So for MoS2 (R3m), we're looking for the strain along [1-100] under uniaxial stress where the transverse strain comes out at -0.522 %, within 0.050 %. The runs are rVV10, done in the unnamed code. We can't pick any setting we like. We can run at -2, -1, +1 and +2 %, and only there.

The first run is at -1 %, and it gives 0.243 %. Our value is too high. Because a crystal that is stretched in one direction usually shrinks across it, the next step is +1 %. It gives -0.250 %. The straight line through the last two results reaches the target near +2.1 %. So next is +2 %, the closest we have. That gives -0.488 %. That is inside the tolerance. We end the search after three runs.